This search looked for the pressure that brought the volume per atom of GaInN2 (P4/mmm) to 10.45 Å³, with a tolerance of 0.04 Å³, using PBEsol+D3(BJ) in GPAW 26.7.0. The workflow allowed runs at 0, 5, 10 and 20 GPa and at no other settings.

The first run, at 0 GPa, gave 10.93 Å³. At this point the result was too high. It is known that pressure lowers the volume per atom. The search therefore moved to 5 GPa, which gave 10.69 Å³. Following a straight line through the last two points, the target was expected at about 10.0 GPa. The next run, at 10 GPa, gave 10.48 Å³. The tolerance was met at this point, and the search ended.